Calculations with PBE+D3(BJ) in CP2K 2026.2, one candidate at a time, are to find which of 10 crystals that contain lithium has a band gap of 0.215 eV within 0.040 eV. The calculations start from structures relaxed earlier with PBEsol. The candidates and their known mean atomic mass are these:

```
candidate     structure  mean atomic mass (u)
Li5PO             F-43m                  11.7
Cs2LiGaI6        P4/mmm                 110.4
Cs2LiInI6        P4/mmm                 114.9
LiCu7O4            C2/m                  43.0
Ba2NaCa4LiN2       Amm2                  49.3
Li5BiO            F-43m                  37.1
Li5AsO            F-43m                  17.9
Li2Zn2PN            R3m                  31.6
Li2TeO4            Cmcm                  29.4
Li5SbO            F-43m                  24.6
```

For crystals that contain lithium, earlier results show that a higher mean atomic mass mostly goes with a smaller band gap, and this guides the choice.

The calculation for Cs2LiInI6, taken first, yields 0.000 eV. This result is too low, so a crystal with a lower mean atomic mass is taken next: Cs2LiGaI6, with a mean atomic mass of 110.4 u. It gives 0.000 eV. Since the result is too low, Ba2NaCa4LiN2 is taken next, with its lower mean atomic mass of 49.3 u. It gives 0.000 eV. The result is too low, which points to a lower mean atomic mass. The next candidate is therefore Li5BiO, with a mean atomic mass of 37.1 u, and it gives 0.200 eV. This crystal matches the target, and the search ends here.